Dependence of the minimum direct gap of Si3Ge (R3m) on the thickness of a hydrogen-capped film with (11-20) faces

The question here is which thickness of a hydrogen-capped film with (11-20) faces gives Si3Ge (R3m) a minimum direct gap of 1.131 eV, within 0.050 eV. It is answered by a series of r2SCAN+rVV10 calculations in the unnamed code. Calculations are available only at the settings 3.9, 7.8, 11.6 and 15.5 Å.

At 7.8 Å, the first calculation yields 1.391 eV.

This is too high. A single run does not show which way the setting should move, so a second run is made at 11.6 Å. It gives 1.117 eV.

The result falls within the tolerance, which ends the search after two runs.